Screening crystals that contain iron for a chosen net spin moment per atom

The task is to find, among 10 crystals that contain iron, a crystal with a net spin moment per atom of 0.370 μB, give or take 0.050 μB. We compute the candidates one by one with PBEsol in VASP 6.6.1. For each candidate, the mean nearest-neighbour distance is known from earlier calculations:

| candidate | mean nearest-neighbour distance (Å) |
|---|---|
| Sc3AlFe2O9 (Cmmm) | 1.902 |
| CdFe2Ru (Heusler) | 2.624 |
| MnFe3NiPd (Pm) | 2.409 |
| FeCoB2 (Pmn2_1) | 1.952 |
| ScFe2 (P6_3/mmc) | 2.543 |
| FeSiPb (Ima2) | 2.548 |
| FeNi3 (C2/m) | 2.458 |
| Fe2CoNi2 (P4/m) | 2.455 |
| Fe2CuO4 (spinel) | 1.914 |
| Fe5SiB2 (I4/mcm) | 2.084 |

In crystals that contain iron, a larger net spin moment per atom mostly goes with a larger mean nearest-neighbour distance, according to earlier results. This guides the search.

1. We start with CdFe2Ru, which gives 1.622 μB.
2. The value is above the target. We move to a smaller mean nearest-neighbour distance and try FeCoB2 (1.952 Å), which gives 0.260 μB.
3. A line through the last two points suggests a mean nearest-neighbour distance of roughly 2.006 Å. Among those left, Fe5SiB2 is closest at 2.084 Å and gives 0.971 μB.

The search ends without a match. The results so far and the search rule point to a mean nearest-neighbour distance between 1.952 Å and 2.084 Å. No untried candidate lies in that range. The closest result was for FeCoB2, at 0.260 μB.